For HfTi4N5 (I4/m), the density depends on the strain along [100] under uniaxial stress. This search finds the strain along [100] under uniaxial stress that gives a density of 7.30 g/cm³, within 0.01 g/cm³. The calculations are done with PET-OMat-S in UPET 0.3.1. The available settings are limited to -2.4, -1.6, -0.8 and 0 %.

The first run is at 0 %. It gives 7.24 g/cm³. The value so far is too low. Since stretching a crystal usually lowers its density, the next setting is taken from the side this points to. That setting is -0.8 %. It gives 7.27 g/cm³. The linear estimate through the two latest points is -1.60 %. Rounded to an available setting, this is -1.6 %. The calculation there gives 7.30 g/cm³. The result 7.30 g/cm³ at -1.6 % meets the target. In total, three runs were made.